Among 11 crystals that contain niobium, one with a formation energy of -3.24 eV/atom, within 0.10 eV/atom, is sought. Candidates are calculated one at a time with PBEsol in Quantum ESPRESSO 7.5. The mean nearest-neighbour distance of each candidate, known from earlier calculations, is listed below.

```json
[
  {"candidate": "HfNb2C3 (Immm)", "mean nearest-neighbour distance (Å)": 2.241},
  {"candidate": "NbReW (Cmmm)", "mean nearest-neighbour distance (Å)": 2.705},
  {"candidate": "RbNbS3 (Amm2)", "mean nearest-neighbour distance (Å)": 2.497},
  {"candidate": "TaNbC2 (R-3m)", "mean nearest-neighbour distance (Å)": 2.217},
  {"candidate": "Sc2TaNbO8 (P1)", "mean nearest-neighbour distance (Å)": 1.988},
  {"candidate": "Ba3Nb2O8 (R-3m)", "mean nearest-neighbour distance (Å)": 2.025},
  {"candidate": "Hf7NbN8 (C2/m)", "mean nearest-neighbour distance (Å)": 2.223},
  {"candidate": "Ta2Nb2AsP3 (Cm)", "mean nearest-neighbour distance (Å)": 2.524},
  {"candidate": "TaNbMo2 (Cmm2)", "mean nearest-neighbour distance (Å)": 2.699},
  {"candidate": "ZrNb3 (Cmmm)", "mean nearest-neighbour distance (Å)": 2.795},
  {"candidate": "TaNbMo2 (P4/mmm)", "mean nearest-neighbour distance (Å)": 2.763}
]
```

The choice is guided by earlier results for crystals that contain niobium, in which the formation energy is mostly higher where the mean nearest-neighbour distance is larger.

Starting with Ba3Nb2O8, the result is -2.96 eV/atom.

Too high. Moving to a smaller mean nearest-neighbour distance, the next candidate is Sc2TaNbO8 (1.988 Å), which gives -3.22 eV/atom.

This crystal matches the target, and the search ends here.